A search is made among 12 crystals that contain oxygen for a minimum direct gap of 1.13 eV, within 0.10 eV. One candidate at a time is calculated, with PBE+D3 in VASP. Prior to these calculations, all structures had been relaxed with PBE. The mean atomic mass of each candidate is already known and is listed below.

| candidate | structure | mean atomic mass (u) |
|---|---|---|
| SiGeO4 | Fmmm | 27.5 |
| Mg2SnO4 | Pbam | 33.0 |
| Cd2SnO4 | Pbam | 58.2 |
| Al3GaO6 | R3 | 24.7 |
| Mg2ZnCdO4 | Amm2 | 36.3 |
| SiO2 | C2 | 20.0 |
| SiGeO4 | P2_1/c | 27.5 |
| Zn2GeSnO6 | R3 | 41.8 |
| Bi3SbPClO4 | Cm | 87.9 |
| MgZn5O6 | P-4m2 | 37.3 |
| SnSiO4 | Pmn2_1 | 35.1 |
| BaGeO3 | R32 | 51.6 |

Earlier results for crystals that contain oxygen show that those with a higher mean atomic mass mostly have a smaller minimum direct gap. This was used to guide the choice. For Mg2SnO4, taken first, the minimum direct gap is 2.73 eV. To bring the result down, BaGeO3 is calculated next, with a higher mean atomic mass of 51.6 u. It gives 1.14 eV. With this, a crystal matching the target of 1.13 eV is identified. The search ends here.